Identification of a crystal with a target band gap among crystals that contain magnesium

A crystal with a band gap of 3.3 eV, within 0.1 eV, was searched for among 13 crystals that contain magnesium. To this end, the band gap was computed with GPAW, using HSE06@PBE, for one candidate at a time. All calculations were performed on geometries previously relaxed with PBE.

The following table gives the known mean atomic mass for each candidate.

| candidate | mean atomic mass (u) |
|---|---|
| MgZnCd2Se4 (I-4) | 78.80 |
| Mg2PBr (R-3m) | 39.87 |
| Na2MgC2O6 (R-3) | 17.30 |
| MgPbSeS (Pmm2) | 85.63 |
| MgCd2O3 (Cm) | 49.52 |
| MgHgSe2 (P3m1) | 95.71 |
| MgCd2O3 (P-3m1) | 49.52 |
| MgZnCd2S2O2 (Amm2) | 51.33 |
| MgZn2Se3 (Pmm2) | 65.33 |
| Mg2CdO3 (I-4m2) | 34.84 |
| BaMg2As2 (P-3m1) | 67.16 |
| MgZn5O6 (Cm) | 37.27 |
| Mg3Te2Se (P6_3mc) | 67.85 |

The choice of the next candidate was based on earlier results for crystals that contain magnesium, according to which a higher mean atomic mass is mostly accompanied by a smaller band gap.

The search was started with MgZn5O6, giving 2.8 eV. As the value was too low, Mg2CdO3 was taken next because of its lower mean atomic mass of 34.84 u. A value of 2.9 eV was obtained. The value being below the target, the next candidate was Na2MgC2O6, which has a lower mean atomic mass (17.30 u). It gave 6.6 eV. The search was ended without a match after three runs. From the results obtained and the rule used to guide the search, the wanted crystal would be expected to have a mean atomic mass between 17.30 u and 34.84 u, but none of the untried candidates falls within this interval. The closest value was found for Mg2CdO3, at 2.9 eV.